This search looks for a crystal with a density of 2.9 g/cm³, within 0.2 g/cm³, among 13 crystals that contain fluorine. The density is calculated with r2SCAN+rVV10 in the unnamed code, one candidate at a time. For all candidates, the mean atomic mass is known in advance. It is listed in the following table.

```
candidate	mean atomic mass (u)
LiF (rock salt)	12.97
TiCoF6 (P4/mmm)	27.60
Ba4Cl5F3 (Pm)	65.30
ZrCoF6 (Fm-3m)	33.02
BaZnF4 (Cmc2_1)	46.45
NaF (rock salt)	20.99
MnSb2F12 (P-1)	35.10
Sr2Ti2P2OF2 (I4/mmm)	42.99
HfGaAs2F (P-6m2)	83.41
Sr2Ti2Bi2OF2 (I4/mmm)	82.55
HfTl4SnF12 (P-3m1)	74.59
TiTl4SnF12 (P-3m1)	67.34
ScNbSn2F6 (Amm2)	48.93
```

For crystals that contain fluorine, earlier results show a trend. Where the mean atomic mass is higher, the density is mostly higher. The choice of candidates follows this trend.

The first calculation is for HfTl4SnF12. The density is 7.5 g/cm³.

The target is lower than this result. The next choice is LiF, whose mean atomic mass is lower, at 12.97 u. It gives 2.7 g/cm³.

Its result matches the target of 2.9 g/cm³ within the tolerance. This crystal is the one sought.